### Screening crystals that contain germanium by mean nearest-neighbour distance

Which of 13 crystals that contain germanium has a mean nearest-neighbour distance of 2.3821 Å, within 0.0030 Å? Each candidate is calculated in turn. The calculations use Tersoff in LAMMPS. The table below gives the known mean atomic mass of each candidate.

```
candidate,structure,mean atomic mass (u)
SiGe7,P-4m2,67.06
Si3Ge5,Pm,55.93
Si5Ge,P2/m,35.51
SiGe3,R3m,61.49
Si2Ge,P3m1,42.93
Si7Ge,R3m,33.65
Si7Ge9,P3m1,53.14
SiGe,Cc,50.36
SiGe7,Amm2,67.06
Si9Ge,Imm2,32.54
Si7Ge3,R3m,41.45
Si3Ge2,Cm,45.90
SiGe15,Pm,69.85
```

Earlier results cover crystals that contain germanium. In them, a larger mean nearest-neighbour distance usually accompanies a higher mean atomic mass. That trend guides which candidate comes next. The first candidate is Si7Ge. Its mean nearest-neighbour distance comes out at 2.3567 Å. The value falls short. A higher mean atomic mass should help. Si3Ge2 has 45.90 u and gives 2.3722 Å. A linear estimate from the last two results points to a mean atomic mass near 53.72 u. The closest candidate left is Si7Ge9, with 53.14 u. Its result is 2.3932 Å. Linear estimate: the target lies at a mean atomic mass of about 49.31 u. Among those left, SiGe is closest, with 50.36 u. It gives 2.3825 Å. It matches the target of 2.3821 Å. The search stops after four runs.